## A target elastic constant C11 among crystals of space group I-4m2

PET-OMat-S calculations in UPET are run on 14 crystals of space group I-4m2, one at a time, until one shows an elastic constant C11 of 112 GPa within 8 GPa. Earlier calculations give the mean nearest-neighbour distance of each candidate:

| candidate | mean nearest-neighbour distance (Å) |
|---|---|
| Cd5TeSe4 | 2.7114 |
| LaMnRuSi2 | 2.5736 |
| B3PN2 | 1.6743 |
| NiCu2Ag | 2.6312 |
| TaAl2Ni | 2.7006 |
| SrNiAgAs2 | 2.7138 |
| GdCoAgB2 | 2.1982 |
| TiCoNiSi2 | 2.3540 |
| YCoIrSi2 | 2.4951 |
| CaGaCuP2 | 2.5915 |
| Zn3SeS2 | 2.3869 |
| Si2BiSbO8 | 1.7601 |
| MgHg4S5 | 2.5588 |
| TiNbCoSi2 | 2.4400 |

Earlier calculations on crystals of space group I-4m2 show mean nearest-neighbour distances and elastic constants C11 mostly moving in opposite directions: a larger mean nearest-neighbour distance tends to come with a lower elastic constant C11. The search relies on this.

The search starts with LaMnRuSi2, which yields 205 GPa. This is too high, so the next candidate has a larger mean nearest-neighbour distance: SrNiAgAs2, at 2.7138 Å. It gives 108 GPa. This crystal is the match, and the search concludes.